The aim is to find the biaxial strain in the (0001) plane at which the mean nearest-neighbour distance of TaP (WC type) reaches 2.5408 Å, to within 0.0010 Å. This is determined from calculations with PBE in VASP. Runs can be carried out at -1.2, 0, +1.2 and +2.4 %, and nowhere in between.

The first run, at +2.4 %, gives 2.5585 Å. At this stage the result is too high. It is known that stretching a crystal usually moves its atoms apart, so the search moved to +1.2 %, which gave 2.5494 Å. On a linear estimate from the two latest runs, the target lies near +0.1 %. The nearest setting is 0 %, giving 2.5412 Å. The result is within the tolerance, and no further runs are needed.